The question is at which biaxial strain in the (001) plane the strain normal to the plane of AlGa3As2P2 (Pm) reaches 0.633 %, within 0.090 %. I answered it with PBE calculations in VASP 6.6.1. You can't pick an arbitrary value here. Runs are possible only at -1.6, -0.8, +0.8 and +1.6 %.

I started at −0.8 %, which gives 0.434 %.

At this point the result is too low. The physics helps here: a crystal that is stretched in a plane usually gets thinner across it. So −1.6 % is the sensible next step, and it returns 0.903 %.

Between −1.6 % and −0.8 % the result passes through 0.633 %, yet both land outside the tolerance. There is no setting in between to try. Of the two, −0.8 % comes closer, giving 0.434 %. Interpolating linearly, the target would be reached at roughly −1.14 %.